Problem: at which share of Se replaced by S does the band gap of CdSe (zinc blende) reach 1.006 eV, within 0.030 eV? Calculations with r2SCAN in VASP answer this. At settings other than 0, 25, 50, 75 and 100 %, no runs are possible.

Starting at 100 %, the result is 1.527 eV. At the outermost setting the value was already too high. The remaining settings therefore all lie on one side, and 50 % comes next, giving 1.213 eV. Drawing a straight line through the last two results puts the target at about 17 %, so 25 % is run next and gives 1.114 eV. Right direction, too short a step: 0 % is tried next and gives 1.019 eV. Here the result meets the target of 1.006 eV within the tolerance, and the search is finished.